At which strain along [0001] under uniaxial stress does the volume per atom of Zn8TeSe7 (R3m) come to 24.250 Å³, within 0.020 Å³? This is determined from PET-OMat-S calculations carried out in UPET 0.3.1. Only the settings -1.5, -0.75, 0, +0.75 and +1.5 % are accessible to the calculations.

At 0 %, the first calculation yields 24.348 Å³. The current value is too high. It is known that stretching a crystal usually gives it more volume. The search therefore moves to −1.5 %, which yields 24.151 Å³.

The straight line through the two most recent results meets the target at roughly −0.75 %. At −0.75 %, the nearest setting that can be used, the calculation gives 24.250 Å³. This value meets the target of 24.250 Å³ within the tolerance, and no further run is needed.